Here the biaxial strain in the (100) plane is varied until the volume per atom of Ti6CN5 (C2/m) comes to 9.509 Å³, allowing 0.020 Å³ either way. Each run is a PBEsol calculation in Quantum ESPRESSO 7.5. Of all the settings one might want, only -1, 0, +1 and +2 % can actually be computed.

Starting at 0 %, the calculation gives 9.390 Å³. The value so far is too low. Since stretching a crystal usually gives it more volume, the next setting to try is +2 %, which gives 9.644 Å³. Drawing a straight line through the last two points puts the target near +0.9 %. I used +1 %, the closest available setting, and got 9.517 Å³. That counts as a match for the target, and the search is finished after three runs.